The task is to find the biaxial strain in the (100) plane at which ZrHfSn2Pb4O12 (Amm2) has a density of 9.17 g/cm³, to within 0.01 g/cm³. The calculations use PET-OMAD-S in UPET 0.3.1. The runs were limited to -1, -0.5, 0, +0.5 and +1 %, and any answer has to be chosen from among these settings.

Run one is made at −0.5 %. It gives 9.15 g/cm³. Because stretching a crystal usually lowers its density, a result that is too low tells us which side to search on. The next run uses −1 % and gives 9.21 g/cm³. For this case no setting is good enough. The target of 9.17 g/cm³ lies between the results for −1 % and −0.5 %, neighbours in the list of settings, and both miss it by more than the tolerance. −0.5 % comes closest, at 9.15 g/cm³, and a straight line through the two results meets the target at about −0.67 %.